Search among crystals of space group Pm that contain nitrogen for a target formation energy

This search runs through 12 crystals of space group Pm that contain nitrogen one at a time, calculating the formation energy with MACE-MPA-0 in MACE, until one gives −0.83 eV/atom within 0.04 eV/atom. From earlier calculations, the volume per atom is known for each candidate. The values are:

\begin{tabular}{lr}
\hline
candidate & volume per atom (Å³) \\
\hline
Sc4AlInN6 & 11.196 \\
Al6As4PN & 20.414 \\
HfSiGeN4 & 13.251 \\
TiMoCN & 9.938 \\
Hf2Ti2CN & 14.330 \\
Ga6As4PN & 20.966 \\
Sc3Al3Ga2N8 & 12.254 \\
In6As4PN & 26.345 \\
ScAlB2N4 & 8.723 \\
Sc4GaInN6 & 11.406 \\
Si4GePbN8 & 12.005 \\
Al2In2PN3 & 15.098 \\
\hline
\end{tabular}

The search is guided by earlier results for crystals of space group Pm that contain nitrogen, in which a larger volume per atom mostly came with a higher formation energy. Run 1: Sc3Al3Ga2N8, with a formation energy of −1.25 eV/atom. Too low. A crystal with a larger volume per atom is chosen, Al2In2PN3 (15.098 Å³), and gives −0.38 eV/atom. Linear estimate from the last two results: a volume per atom of about 13.627 Å³. The closest remaining candidate is HfSiGeN4, at 13.251 Å³. Result: −0.85 eV/atom. The crystal meets the criterion, so no further candidate is needed. Total: three runs.